At which biaxial strain in the (001) plane does the volume per atom of NaBr (rock salt) reach 27.05 Å³, within 0.07 Å³? Calculations with PBE in Quantum ESPRESSO answer this. Runs are available only at -1.2, 0, +1.2 and +2.4 %.

At 0 %, the starting value is 27.57 Å³.

The current value is too high. Stretching a crystal usually gives it more volume, so -1.2 % is the next choice, and it gives 27.08 Å³.

The target, 27.05 Å³, is met within tolerance, and the search ends.